# Which of the crystals that contain tellurium has the wanted longitudinal speed of sound

Which crystal, of 11 crystals that contain tellurium, reaches a longitudinal speed of sound of 3.9 km/s, within 0.1 km/s? Candidates are calculated singly with PET-MAD-S 1.6 in UPET.

The table lists the volume per atom of each candidate, taken from earlier calculations.

| candidate | structure | volume per atom (Å³) |
|---|---|---|
| Pb3TeSeS | P3m1 | 30.386 |
| Pd4Sb4TeSe3 | R3 | 22.420 |
| Pb5Te2S3 | R-3m | 29.937 |
| Zn3Te2Se | P3m1 | 26.566 |
| Zn3HgTe3Se | Cm | 28.694 |
| LiIn3Sb2Te2 | P-4m2 | 34.041 |
| GeSnBi2Sb2Te8 | C2/m | 31.645 |
| SnPb4Te5 | I4/mmm | 34.620 |
| Re3MoTe4S4 | R3m | 21.561 |
| BeGeTeC | I2_12_12_1 | 16.762 |
| W2TeO9 | Cmmm | 14.788 |

Among crystals that contain tellurium, a larger volume per atom has mostly gone with a lower longitudinal speed of sound in earlier results. The choice follows this trend. The search starts with SnPb4Te5, which gives 2.9 km/s. The result falls short of the target, so a crystal with a smaller volume per atom follows. Pb5Te2S3, with 29.937 Å³, gives 3.2 km/s. A linear estimate from the last two results gives a volume per atom of about 19.010 Å³. The closest remaining candidate is BeGeTeC, with 16.762 Å³. It gives 5.5 km/s. The last two results, joined by a straight line, reach the target at a volume per atom of about 25.927 Å³. Of those left, Zn3Te2Se (26.566 Å³) is closest. It gives 3.9 km/s. The result lies within the tolerance, so this is the crystal being sought.